I searched 11 crystals of space group P3m1 for a longitudinal speed of sound of 6.7 km/s within 0.1 km/s. The longitudinal speed of sound of each candidate was computed individually with PET-OMat-S in UPET.

The table below lists the mean nearest-neighbour distance of each candidate, taken from earlier calculations.

```
candidate   mean nearest-neighbour distance (Å)
WMoSi2C4                                 1.9321
NiAuPdSn                                 2.5445
Cr2W2PN3                                 2.1435
GaIn2As3                                 2.5875
GaIn2Sb3                                 2.7834
FeCo3Ni2                                 2.4716
GaIn2P3                                  2.4783
TiMoGe                                   2.6144
CuAuSnBi                                 2.7306
Al2Ga6AsP7                               2.3929
VSnPbC                                   2.2542
```

Earlier results for crystals of space group P3m1 show that those with a larger mean nearest-neighbour distance mostly have a lower longitudinal speed of sound, and I used this to guide the choice.

1. I began with TiMoGe, which gave 4.7 km/s.
2. The value was too low. VSnPbC has a smaller mean nearest-neighbour distance (2.2542 Å) and gave 3.7 km/s.
3. The result for VSnPbC moved away from the target, against the rule of thumb, so the mean nearest-neighbour distance is not all that counts. To bring the value up, I chose WMoSi2C4, whose mean nearest-neighbour distance is smaller at 1.9321 Å. Its result was 6.7 km/s.

This crystal is the one that was sought, and the search ended after three runs.